The aim is a crystal with a mean nearest-neighbour distance of 2.539 Å, within 0.030 Å, chosen from 12 crystals of three elements. Candidates are calculated one by one with PET-OMat-S in UPET. For every candidate the mean atomic mass is known in advance, as the following table shows.

```
candidate     structure  mean atomic mass (u)
Sc7GaN8            C2/m                    31
Fe3Co3Pt2         P-4m2                    92
HoPtSb     half-Heusler                   161
NdRh3C            Pm-3m                    93
CaCo2O6           P-31m                    28
TiNbO4            P-4m2                    34
GaCuO2             R-3m                    41
Mo4As3P              C2                    80
Hg2SeS             P3m1                   128
Ga3InN4            Amm2                    48
Hf3VSi8            C222                    68
Ni2Pt3Ir5            Cm                   166
```

For crystals of three elements, I know from earlier results that the mean nearest-neighbour distance mostly rises with the mean atomic mass. Where I need a larger mean nearest-neighbour distance, I pick a candidate whose mean atomic mass is higher.

I start with HoPtSb, whose mean nearest-neighbour distance comes out at 2.855 Å. Since the value lies above the target, I choose a crystal with a lower mean atomic mass. This is Hg2SeS (128 u), which gives 2.629 Å. The result is too high. The next candidate should have a lower mean atomic mass, so I take Fe3Co3Pt2, with 92 u, and obtain 2.593 Å. Drawing a straight line through the two latest points, I expect the target at a mean atomic mass of about 38 u. I take GaCuO2, at 41 u, the nearest one left, and obtain 1.905 Å. Too low, then. I move to Mo4As3P, whose mean atomic mass is higher at 80 u, and get 2.508 Å. This is where the search ends without a match. The rule and the results both point to a mean atomic mass between 80 u and 92 u, and no untried candidate has one there. The nearest result belongs to Mo4As3P, at 2.508 Å.